Among 12 films with (100) faces that contain oxygen, one is sought with an electron affinity of 6.49 eV, within 0.10 eV. Since each electron affinity must be calculated with PBE in GPAW 26.7.0, the candidates are taken one by one.

For each candidate, the mean nearest-neighbour distance has already been calculated. These values are collected in the following table.

| candidate | crystal structure | film | mean nearest-neighbour distance (Å) |
|---|---|---|---|
| GeSnO4(100) | P-42_1m | 4.7 Å | 1.8259 |
| KLaTi2O6(100) | I-42m | 8.3 Å | 2.0145 |
| ZrGeO4(100) | I-4m2 | 3.9 Å | 1.8840 |
| SiO2(100) | C222_1 | 13.1 Å | 1.6027 |
| Zr2Ti2SeO7(100) | – | 8 Å, Se at the surface | 1.9702 |
| TeO3(100) | Pnma | 13.2 Å | 1.9063 |
| Na6PbO5(100) | I4mm | 11.7 Å | 2.2229 |
| VAlO4(100) | I-4m2 | 5.5 Å | 1.7753 |
| Sr2HfSnO6(100) | I4/m | 8.7 Å | 2.1256 |
| YNbO4(100) | P2_1 | 10.4 Å | 1.9885 |
| TiO2(100) | rutile | 9.3 Å | 1.8575 |
| CaLaAlO4(100) | I4mm | 5.6 Å | 2.0260 |

The choice is guided by earlier results for films with (100) faces that contain oxygen, which show that those with a larger mean nearest-neighbour distance mostly have a smaller electron affinity.

1. The search opens with Sr2HfSnO6(100). Its electron affinity is 3.47 eV.
2. This is too low, so a crystal with a smaller mean nearest-neighbour distance is chosen next: GeSnO4(100), with a mean nearest-neighbour distance of 1.8259 Å. It gives 5.87 eV.
3. The last two results indicate, by a linear estimate, a mean nearest-neighbour distance of roughly 1.7485 Å. Among those left, VAlO4(100) with 1.7753 Å is nearest, and its result is 6.56 eV.

With this value the target of 6.49 eV is met within the tolerance, and this crystal is taken as the one sought.